Out of 8 crystals of space group P6_3/m, we want the one with a band gap of 0.716 eV, give or take 0.100 eV. Each candidate gets its own r2SCAN run in VASP 6.6.1. We didn't relax the structures in this step. They'd been relaxed with PBEsol before. The table lists the mean atomic mass for each candidate. We have those numbers already.

| candidate | mean atomic mass (u) |
|---|---|
| GdCl3 | 65.90 |
| Sr3GaN3 | 53.51 |
| InMo3Se3 | 91.37 |
| Sr3AlN3 | 47.41 |
| NaMo3Se3 | 78.25 |
| SiP2O7 | 20.20 |
| Sr3InN3 | 59.96 |
| Sn3P4 | 68.58 |

We look at earlier results for crystals of space group P6_3/m. Those with a higher mean atomic mass mostly show a smaller band gap. So we choose with that in mind.

First candidate: Sr3GaN3. Result: 0.935 eV.

The value is too high, so we move to a higher mean atomic mass. We take Sr3InN3 (59.96 u) and get 0.694 eV.

That matches 0.716 eV. This is the one. It took two runs.